Selection of a crystal by maximum zone-centre phonon frequency without LO shift from crystals that contain germanium

Target: a maximum zone-centre phonon frequency without LO shift of 901 cm⁻¹, within 30 cm⁻¹. Candidates: 12 crystals that contain germanium. Method: MACE-MPA-0 in MACE, one candidate per run. The table lists the mean nearest-neighbour distance of every candidate, taken from earlier calculations.

| candidate | structure | mean nearest-neighbour distance (Å) |
|---|---|---|
| Zr2SiGeS8 | Pmmm | 2.4148 |
| Pd4SiGe | P-6 | 2.5022 |
| Zn3GeO4 | P4/mmm | 2.1298 |
| Si7Ge8Sn | Cm | 2.4226 |
| NiPdGe2 | Pmn2_1 | 2.4421 |
| HfGe2SnO8 | I-4m2 | 1.8258 |
| NiRuSiGe | Pm | 2.3912 |
| Ni2AgGe | Heusler | 2.5894 |
| HfGeO4 | F-43m | 1.7788 |
| CoPd3SiGe3 | Pm | 2.4278 |
| Ge4Te3Se | P4/mmm | 2.9177 |
| Ge4SeS7 | R3m | 2.4394 |

Previous results on crystals that contain germanium indicate that the maximum zone-centre phonon frequency without LO shift is mostly lower when the mean nearest-neighbour distance is larger. This trend directs the search.

Run 1: Pd4SiGe, with a maximum zone-centre phonon frequency without LO shift of 384 cm⁻¹. The value is too low. The candidate HfGe2SnO8 has a smaller mean nearest-neighbour distance, 1.8258 Å, and its result is 864 cm⁻¹. This is too low, so the next candidate has a smaller mean nearest-neighbour distance: HfGeO4, with 1.7788 Å. It gives 914 cm⁻¹. The crystal meets the criterion, so no further candidate is needed. Total: three runs.